To find the biaxial strain in the (0001) plane at which the volume per atom of InN (wurtzite) is 15.223 Å³, within 0.020 Å³, I ran a series of calculations with PBEsol in Quantum ESPRESSO 7.5. I should add that I can only run the calculations at -2.4, -1.6, -0.8 and 0 % and at nothing in between.

To begin with I tried 0 %, which gave 15.527 Å³. The value so far was too high, and since stretching a crystal usually gives it more volume, the next setting had to lie on the side that corrects this. I chose −0.8 %, which gave 15.376 Å³. A linear estimate from the last two runs gives roughly −1.61 %, and since −1.6 % is the nearest available setting, I ran that and obtained 15.222 Å³. Since this lies within the tolerance, the search was complete after three runs.

For reference, the table below lists every run from above in the order it was done.

```
strain (%),volume per atom (Å³)
0,15.527
-0.8,15.376
-1.6,15.222
```